## The maximum zone-centre phonon frequency without LO shift of TiO2 (I4_1/amd) as a function of strain along [110] under uniaxial stress: locating a target value

Using Buckingham in LAMMPS, we search for the strain along [110] under uniaxial stress at which the maximum zone-centre phonon frequency without LO shift of TiO2 (I4_1/amd) equals 836.6 cm⁻¹, give or take 2.0 cm⁻¹. Calculations are available only at -2, -1, 0, +1 and +2 %, so the answer has to be one of these settings.

The search opens with a run at 0 %, which gives 825.3 cm⁻¹.

The result lies below the target, and the direction is not yet known, so we add a run at -1 %. It gives 836.3 cm⁻¹. We have thus reached 836.6 cm⁻¹ within the tolerance, and the search finishes here.